The target is a volume per atom of 20.525 Å³ for GaP (zinc blende), within 0.060 Å³. The corresponding biaxial strain in the (001) plane is located by a sequence of r2SCAN calculations in VASP. Within the present scheme, calculations are possible exclusively at -2.4, -1.2, 0, +1.2 and +2.4 %.

The initial run is made at 0 % and yields 20.262 Å³. The current value is too low. It is known that stretching a crystal usually gives it more volume. The search therefore moves to +2.4 %, which yields 20.799 Å³.

Linear estimation from the last two results places the target near +1.2 %. The closest setting available is +1.2 %, where the value is 20.538 Å³. The target, 20.525 Å³, is thus reached within the tolerance after three runs.